For a set of 13 crystals of four elements, a candidate with an elastic constant C12 of 156.7 GPa, within 5.0 GPa, was sought. The calculations were performed with UPET and PET-OMAD-S, one candidate at a time.

Below, the mean nearest-neighbour distance known from earlier calculations is tabulated for each of the candidates.

```
candidate          mean nearest-neighbour distance (Å)
Mg2VGaP4 (I-4)                                    2.34
Mg4Te2SeS (R3m)                                   2.59
Ga4InAs2P3 (R3m)                                  2.39
MgPb2SeS2 (P3m1)                                  2.80
Hf2TiCN2 (P3m1)                                   2.19
Cd4HgSeS4 (I-4m2)                                 2.54
Li2MoSnO6 (R3)                                    1.93
Ti3VWC5 (R3m)                                     2.12
TaNbCN (P4/mmm)                                   2.20
TiTa2NbC4 (R3m)                                   2.19
Zn3TlAs2P (P-6m2)                                 2.49
AlGa2SbAs2 (P3m1)                                 2.48
Al2Ga3Sb3P2 (R3m)                                 2.48
```

Earlier results for crystals of four elements show that those with a larger mean nearest-neighbour distance mostly have a lower elastic constant C12. This trend was used to guide the choice of candidates.

Initially, Hf2TiCN2 was calculated, and its elastic constant C12 was found to be 125.0 GPa. The value being below the target, the next candidate was Ti3VWC5, which has a smaller mean nearest-neighbour distance (2.12 Å). It gave 152.8 GPa. Agreement within the tolerance was thereby obtained, and the search among the crystals was ended after two runs.